Using the chgnet package with CHGNet 0.3.0, I determine which of 13 gold-doped crystals has a change in volume per atom of 1.676 %, to within 0.100 %, by calculating one candidate after another.

For each candidate the distance to the site's neighbours is available from earlier calculations and is listed here.

<table>
<tr><th>candidate</th><th>crystal structure</th><th>defect</th><th>mean distance to neighbours (Å)</th></tr>
<tr><td>GeSnTeSe</td><td>R3m</td><td>Au-doped, cell of 28 atoms</td><td>2.553</td></tr>
<tr><td>Al4Co2CuIr</td><td>R-3m</td><td>Au-doped, cell of 32 atoms</td><td>2.610</td></tr>
<tr><td>BaCu3O4</td><td>Cmmm</td><td>Au-doped, cell of 32 atoms</td><td>2.040</td></tr>
<tr><td>ZnCO3</td><td>R-3c</td><td>Au-doped, cell of 30 atoms</td><td>2.369</td></tr>
<tr><td>FePt3</td><td>P4/mmm</td><td>Au-doped, cell of 32 atoms</td><td>2.795</td></tr>
<tr><td>Si3N4</td><td>P6_3/m</td><td>Au-doped, cell of 42 atoms</td><td>2.059</td></tr>
<tr><td>AlPt</td><td>P2_13</td><td>Au-doped, cell of 64 atoms</td><td>2.688</td></tr>
<tr><td>Mg3Cd5Te8</td><td>Amm2</td><td>Au-doped, cell of 32 atoms</td><td>2.777</td></tr>
<tr><td>PbS</td><td>rock salt</td><td>Au-doped, cell of 32 atoms</td><td>3.122</td></tr>
<tr><td>Cr3Rh</td><td>Pm-3n</td><td>Au-doped, cell of 32 atoms</td><td>2.656</td></tr>
<tr><td>PtIr</td><td>R-3m</td><td>Au-doped, cell of 32 atoms</td><td>2.820</td></tr>
<tr><td>SrCuO2</td><td>P4/mmm</td><td>Au-doped, cell of 32 atoms</td><td>2.061</td></tr>
<tr><td>TaRuWMo</td><td>F-43m</td><td>Au-doped, cell of 32 atoms</td><td>2.825</td></tr>
</table>

For gold-doped crystals, earlier results show the distance to the site's neighbours and the change in volume per atom mostly moving in opposite directions: a larger distance to the site's neighbours, a smaller change in volume per atom. I choose the candidates with this in mind.

My first calculation is for Au-doped PbS. It gives 1.085 %. With the result below the target, I go to a smaller distance to the site's neighbours and calculate Au-doped TaRuWMo (2.825 Å). It gives 0.814 %. With Au-doped TaRuWMo, the value moved away from the target. This shows that the distance to the site's neighbours is not the only thing that counts. I continue. Since the result falls short of the target, I choose Au-doped Al4Co2CuIr, with a smaller distance to the site's neighbours of 2.610 Å. It yields 1.702 %. This crystal is the one I was looking for, so the search ends here.